It was to be determined which of 15 single layers has a minimum direct gap of 4.180 eV within 0.100 eV. Candidates were calculated one after the other using VASP 6.6.1 at the r2SCAN+D4 level. Values of mean nearest-neighbour distance from earlier calculations are collected below for all candidates.

```
candidate     mean nearest-neighbour distance (Å)
Sb2AsPO8                                   1.6757
Sb2AsPS8                                   2.1560
Bi2Sb2Te3Se3                               2.8965
Sb2Se3                                     2.8276
GaAs                                       2.3267
Tl2O                                       2.5353
CdCl2                                      2.6457
InTe                                       2.8168
SiS2                                       2.3016
Bi2S3                                      2.7740
BeCl2                                      2.2553
Sb2TeSe2                                   2.8717
GaTlSeS                                    2.5207
Sb2Te3                                     3.0286
GaP                                        2.2382
```

The selection is guided by earlier results for single layers, in which a larger mean nearest-neighbour distance mostly went with a smaller minimum direct gap.

For Sb2AsPS8, calculated first, the result was 1.443 eV. Since the last result was too low, a candidate with a smaller mean nearest-neighbour distance was taken. For Sb2AsPO8 (1.6757 Å), 4.214 eV was obtained. This crystal is therefore the one that was sought, and the search is ended.